### Screening films that contain iridium by surface energy

Which of 12 films that contain iridium has a surface energy of 2.359 J/m², within 0.050 J/m²? We calculate the surface energy candidate by candidate with PBE in VASP 6.6.1. For each candidate, the mean nearest-neighbour distance is known from earlier calculations. The table lists these values.

| candidate | crystal structure | film | mean nearest-neighbour distance (Å) |
|---|---|---|---|
| Al3NiRhIr(110) | P4mm | 8.4 Å | 2.5189 |
| CoIrSi2(001) | P2_1 | 13.9 Å | 2.3631 |
| CoIrSi4(101) | P4/mmm | 12.8 Å | 2.3066 |
| IrWO4(010) | Cmmm | 10.1 Å | 1.9759 |
| CoIr(10-10) | NiAs type | 6.9 Å | 2.5458 |
| IrO2(100) | rutile | 9.1 Å | 1.9704 |
| Al9Ir2(001) | P2_1/c | 8.7 Å | 2.4999 |
| ZrIr3(111) | Cu3Au type | 9.2 Å | 2.7496 |
| IrW(001) | Pmma | 4.9 Å | 2.6761 |
| RhIr(110) | Pmmm | 4.4 Å | 2.6450 |
| NiIr(110) | P4/mmm | 7.5 Å | 2.5498 |
| YCoIrSi2(100) | I-4m2 | 4.0 Å | 2.3666 |

Among films that contain iridium, a larger mean nearest-neighbour distance mostly goes with a higher surface energy, according to earlier results. We use this to pick the next candidate. For Al9Ir2(001), the first candidate, we obtain a surface energy of 1.583 J/m². Too low. Next comes ZrIr3(111), with a larger mean nearest-neighbour distance of 2.7496 Å. We obtain 2.370 J/m². The result lies within the tolerance. We take this crystal as the answer and end the search.